Which of 11 crystals that contain magnesium has a Young's modulus of 89 GPa, within 7 GPa? The candidates are calculated one by one with SevenNet-0 in SevenNet 0.13.0. For each candidate, the formation energy has been obtained in earlier calculations. These values are as follows.

| candidate | structure | formation energy (eV/atom) |
|---|---|---|
| MgSiO3 | Imm2 | -2.60 |
| Mg2Cd3SeS4 | R3m | -0.92 |
| Mg3Bi2 | Pn-3m | -0.11 |
| Mg2ZnCd3O6 | Cm | -1.63 |
| MgAuSn | P6_3mc | -0.39 |
| MgZnCd3O5 | Cm | -1.43 |
| MgZn5Cd2Se8 | P3m1 | -0.75 |
| MgZn3Cd2O6 | P31m | -1.50 |
| Mg2Zn5O7 | Cm | -1.81 |
| Mg4Te2SeS | C2/m | -1.02 |
| Mg6CdO7 | I4/mmm | -2.43 |

For crystals that contain magnesium, earlier results indicate that the Young's modulus is mostly lower where the formation energy is higher. The choice of the next candidate follows this.

The first crystal calculated is Mg3Bi2, with the result 15 GPa. With the value too low, Mg4Te2SeS is chosen next for its lower formation energy of -1.02 eV/atom. Its result is 66 GPa. A straight line through the last two results puts the target at a formation energy of about -1.43 eV/atom. MgZnCd3O5 comes nearest among those left, at -1.43 eV/atom. It gives 73 GPa. A straight line through the last two results puts the target at a formation energy of about -2.37 eV/atom. Of the remaining candidates, Mg6CdO7 comes nearest (-2.43 eV/atom), and it gives 195 GPa. A straight line through the last two results puts the target at a formation energy of about -1.56 eV/atom. Of those left, MgZn3Cd2O6 comes nearest (-1.50 eV/atom), and it gives 88 GPa. The result matches the target of 89 GPa, so this is the crystal that was looked for.